The volume per atom of ZrTiPb2O6 (P4mm) depends on the strain along [100] under uniaxial stress. Using PET-OMAD-S+D3(BJ) in UPET 0.3.1, we search for the setting that brings it to 13.08 Å³, within 0.01 Å³. Each run must use one of the following settings: -0.75, 0, +0.75 and +1.5 %.

Starting at 0 %, the value comes out as 13.05 Å³. The value obtained so far is too low. Since stretching a crystal usually gives it more volume, the next run uses +1.5 %, which gives 13.12 Å³. According to a straight line through the last two points, the target lies at roughly +0.64 %. At +0.75 %, the nearest available setting, the value is 13.08 Å³. The result falls within the tolerance, and the search stops after three runs.